Among 9 crystals of space group I4_1/amd, one with a maximum zone-centre phonon frequency without LO shift of 552 cm⁻¹ to within 20 cm⁻¹ was sought. Candidates were calculated one at a time with PET-OMAD-S in UPET.

For each candidate, the known mean atomic mass is given in the following table.

| candidate | mean atomic mass (u) |
|---|---|
| InPO4 | 34.96 |
| ZrNbN2 | 53.04 |
| LaVO4 | 42.31 |
| Bi | 208.98 |
| HfNbC2 | 73.85 |
| NbSiN2 | 37.25 |
| LaSi2 | 65.03 |
| ZrO2 | 41.07 |
| GeO2 | 34.88 |

Earlier results for crystals of space group I4_1/amd show that those with a higher mean atomic mass mostly have a lower maximum zone-centre phonon frequency without LO shift. This trend guided the choice of candidates. The first candidate is LaSi2, with a calculated maximum zone-centre phonon frequency without LO shift of 419 cm⁻¹. Since the value is below the target, the next choice is InPO4, whose mean atomic mass is lower at 34.96 u. The result is 1029 cm⁻¹. Joining the last two results by a straight line gives an estimated mean atomic mass of about 58.47 u, and ZrNbN2, with 53.04 u, is the closest candidate left. Its result is 548 cm⁻¹. This matches 552 cm⁻¹ within the tolerance, and the search ends with this crystal.